We search 10 crystals of space group R3m for one with an elastic constant C12 of 42 GPa, allowing 1 GPa either way. Each candidate is calculated on its own, with PET-OMat-S+D3(BJ) in UPET. Here is the formation energy for each candidate, as found in earlier calculations:

```
candidate    formation energy (eV/atom)
Mg2AsBr                          −0.758
Al4As3P                          −0.446
Mg2AsCl                          −0.867
Mg2PI                            −0.680
Si3Ge6Sn5                         0.085
Cd5TeSe2S2                       −0.541
Hg2TeSe                          −0.109
Ga3In2P5                         −0.284
MgZn2Cd2Te5                      −0.439
Sc2AlIn2N5                       −1.012
```

We can use a trend seen in earlier results for crystals of space group R3m. Those with a higher formation energy mostly have a lower elastic constant C12, which tells us where to look.

The first candidate is Sc2AlIn2N5, which gives 125 GPa.

We are above the target, which points to a higher formation energy. The next candidate is Si3Ge6Sn5, with a formation energy of 0.085 eV/atom, and it gives 29 GPa.

If we draw a straight line through the last two results, the target falls at a formation energy of about −0.064 eV/atom. The closest remaining candidate is Hg2TeSe (−0.109 eV/atom), which gives 34 GPa.

A straight line through the last two results puts the target at a formation energy of about −0.419 eV/atom. Of the crystals left, MgZn2Cd2Te5 comes nearest, with −0.439 eV/atom, and it gives 32 GPa.

The value for MgZn2Cd2Te5 went the wrong way, even though its formation energy suggested otherwise. So the formation energy is not all that counts, and we continue. Since the result is too low, the next candidate should have a lower formation energy. We take Cd5TeSe2S2 (−0.541 eV/atom) and get 42 GPa.

This crystal matches the target of 42 GPa, so we are done after five runs.